# Search over biaxial strain in the (001) plane for a target minimum direct gap of Si2GeN4 (P2_1/m)

For Si2GeN4 (P2_1/m), the question was at which biaxial strain in the (001) plane its minimum direct gap would equal 4.12 eV, within 0.01 eV. It was answered with vdW-DF calculations run in SIESTA. Before these calculations, all structures were relaxed with LDA. Only -1, 0, +1 and +2 % were available as settings for the runs.

The first calculation was done at 0 % and gave 4.20 eV. The value was above the target. With only one run the direction was unknown, so a second run followed at -1 %, giving 4.26 eV. A straight line through the last two runs reached the target at about +1.3 %. The nearest available setting was +1 %, which gave 4.11 eV. The result matched the target of 4.12 eV within the tolerance, and no further runs were made.